### The lattice parameter c of Ba2HgBi2 (Ibam) as a function of share of Ba replaced by Sr

We search for the share of Ba replaced by Sr that brings the lattice parameter c of Ba2HgBi2 (Ibam) to 7.1032 Å within 0.0100 Å, using PBEsol in VASP. Runs are available at 0, 25, 50, 75 and 100 % and at no other setting.

A first calculation at 0 % gives 7.2636 Å. The opening run at the edge of the range returns a value above the target. That leaves settings on one side only, and 25 % comes next, with a result of 7.2148 Å. A straight line through the two latest points meets the target near 82 %. At 75 %, the closest available setting, we obtain 7.0967 Å. This is within the tolerance, so the search ends.

The table below lists every run described above, in the order we carry them out.

\begin{tabular}{lr}
\hline
share replaced (\%) & c (Å) \\
\hline
0 & 7.2636 \\
25 & 7.2148 \\
75 & 7.0967 \\
\hline
\end{tabular}